# Searching crystals of three elements for one with the wanted shear modulus

I looked for one of 11 crystals of three elements with a shear modulus of 27 GPa within 5 GPa, calculating the candidates one by one with PET-MAD-S 1.6 in UPET. For each candidate, the mean nearest-neighbour distance is known from earlier work, and I've listed it below.

```
candidate           mean nearest-neighbour distance (Å)
TiVC2 (P-4m2)                                     1.977
NbMo2N3 (P6_3/mmc)                                2.188
Si5Ge6Sn (C2)                                     2.419
MgHfB4 (Immm)                                     2.026
Cu2GeS3 (Cm)                                      2.239
TaWMo2 (P2/m)                                     2.751
ThCu2Ge2 (P4/nmm)                                 2.574
AlIn2As3 (I-4m2)                                  2.555
PdPtSi2 (Pmc2_1)                                  2.431
GeSn5Pb4 (Imm2)                                   2.834
Be6Te5S (Cm)                                      2.308
```

Past results for crystals of three elements show the mean nearest-neighbour distance and shear modulus moving in opposite directions for the most part, with a larger mean nearest-neighbour distance generally meaning a lower shear modulus. That shaped the order of the search.

For Be6Te5S, the first candidate, the shear modulus came out as 43 GPa. Since the result is above the target, I picked Si5Ge6Sn, whose mean nearest-neighbour distance is larger, at 2.419 Å. It came out at 43 GPa. With the result too high, I turned to AlIn2As3, which has a larger mean nearest-neighbour distance (2.555 Å), and obtained 30 GPa. This crystal fits the target, so no further candidates needed checking.